The aim is to find the thickness of a hydrogen-capped film with (110) faces at which the electron affinity of SiC (zinc blende) reaches 2.90 eV, within 0.04 eV. Calculations with HSE06@PBE in GPAW 26.7.0 answer this. The atomic positions and cell shapes were taken from a prior PBE relaxation. Only the settings 6.2, 9.3, 12.4 and 15.5 Å were available for the runs.

The first run, at 9.3 Å, gives 2.70 eV.

This is too low. One run does not show which direction to go, so a second run is made at 12.4 Å. It gives 2.91 eV. The result falls within the tolerance. In total, the search took two runs.